For Sn4Se3S5 (Cm), we search for the share of Sn replaced by Ge that brings the volume per atom to 21.7 Å³ within 0.2 Å³. Each run is a PBEsol calculation in SIESTA. For this question the available settings are 0, 25, 50, 75 and 100 %. Intermediate values cannot be run.

The first run, at 100 %, gives 20.7 Å³. Since the first run, at the very edge of the range, fell short of the target, the search could only move one way. The run at 50 % followed and returned 22.8 Å³. Following a straight line through the last two runs leads to roughly 76 %. The closest available setting, 75 %, yields 21.8 Å³. That is close enough to the target of 21.7 Å³, and the search stops after three runs.